Target: a band gap of 1.582 eV for Mo2TeSe2S (P3m1), within 0.007 eV. Variable: biaxial strain in the (0001) plane. Method: PBE0@PBE in GPAW. Geometry relaxation was done separately, with PBE+D3(BJ). The available settings are limited to -1.6, -0.8, 0, +0.8 and +1.6 %.

The first run, at -1.6 %, gives 1.610 eV.

Run one sat at the edge of the available settings and came out too high. With one side left to search, 0 % is next. Result: 1.569 eV.

From a straight line through the two latest results, the target is expected near -0.51 %. At -0.8 %, the nearest setting available, the result is 1.586 eV.

This meets the target of 1.582 eV within tolerance, so no further runs are needed.